The aim here is to find the biaxial strain in its plane at which the film height of MoTeSe (single layer) reaches 3.45 Å, within 0.01 Å. Calculations with MACE-MPA-0 in MACE 0.3.16 provide the answer. Runs are available at 0, +1.2, +2.4 and +4.8 % and at no other settings.

The search begins at 0 %, where the result is 3.48 Å. The search began at the edge of the range, where the result turned out too high. That narrowed the options to settings on one side only, and the following run, with +2.4 %, gives 3.42 Å. On a linear estimate, the target lies at about +1.2 %. The nearest setting that can be used is +1.2 %, and it gives 3.45 Å. The result sits close enough to the target to count as a hit, and the search finishes after three runs.